Target: a density of 6.319 g/cm³ for AlInO3 (R32), to within 0.020 g/cm³, by varying the biaxial strain in the (0001) plane. Calculations were done with PET-MAD-S 1.6 in UPET 0.3.1. The settings open to us are limited to -4.5, -3, -1.5 and 0 %.

Starting at 0 %, we obtain 5.984 g/cm³.

The current value is too low. As stretching a crystal usually lowers its density, -3 % is the sensible next step, and it gives 6.205 g/cm³.

Linearly, the target should lie near -4.5 %. The closest setting available is -4.5 %, and it gives 6.319 g/cm³.

Close enough to 6.319 g/cm³, so the search is complete.